**Setting the volume per atom of MgSnN2 (P3m1) through the biaxial strain in the (0001) plane**

The task is set for MgSnN2 (P3m1). At which biaxial strain in the (0001) plane does its volume per atom come to 14.05 Å³, within 0.03 Å³? Calculations with WC in SIESTA are used to answer this. Calculations can be carried out at -3, -2, -1 and 0 %, and at no other settings.

The first run is made at 0 %. It gives 14.44 Å³. The present value is too high. The side to search is set by a known relation: stretching a crystal usually gives it more volume. Accordingly −2 % is used. It yields 14.06 Å³. The target of 14.05 Å³ is therefore reached within the tolerance. The search stops here.